## The biaxial strain in the (0001) plane required for a given minimum direct gap of CuH (wurtzite)

Calculations with LDA in VASP are used to find the biaxial strain in the (0001) plane at which the minimum direct gap of CuH (wurtzite) comes to 1.46 eV, allowing a deviation of 0.01 eV. Calculations can be performed only at the following settings: -2.4, -1.2, 0, +1.2 and +2.4 %.

Starting at 0 %, one obtains 1.42 eV.

The value falls short of the target. One run alone does not indicate the direction of change, so a further run follows at -1.2 %, giving 1.46 eV.

It agrees with the target of 1.46 eV within the tolerance, which concludes the search.